Aim: to find which of 11 crystals of three elements has a maximum lasting d-shell moment of 4.86 μB, within 0.10 μB. The maximum lasting d-shell moment is calculated with PBEsol+DMFT in w2dynamics 1.1.5 on the bands of Quantum ESPRESSO 7.5, one candidate at a time. No relaxation was performed at this stage. The structures had already been relaxed with HSE06. The DMFT results are for the paramagnetic state at 600 K. For each candidate, the maximum instantaneous d-shell moment is already available from previous calculations, as follows.

```
candidate              max. instantaneous moment of a d shell (μB)
LiNbSe3 (R3c)                                                1.680
MgNiO3 (R-3)                                                 1.174
NbCuN2 (R-3m)                                                1.481
NbInO4 (P2/c)                                                1.355
SrNiO3 (P6_3mc)                                              1.175
ZrNiO3 (R-3)                                                 1.917
SrMnF6 (Fm-3m)                                               3.093
RhSbSe (P2_13)                                               1.155
TiNiGe (half-Heusler)                                        1.606
LiVO3 (R-3)                                                  1.458
MnCd3Te4 (P-43m)                                             4.849
```

Within crystals of three elements, the maximum instantaneous d-shell moment and the maximum lasting d-shell moment have so far tended to rise together, those with a larger maximum instantaneous d-shell moment mostly having a larger maximum lasting d-shell moment. This informs the selection.

The calculation of ZrNiO3, as first candidate, yields 1.88 μB. Since the value lies below the target, SrMnF6 is chosen for its larger maximum instantaneous d-shell moment of 3.093 μB. Its result is 2.94 μB. Too low. Moving to a larger maximum instantaneous d-shell moment, the search takes MnCd3Te4, whose maximum instantaneous d-shell moment is 4.849 μB, and obtains 4.83 μB. This is the crystal that was sought, and the search ends.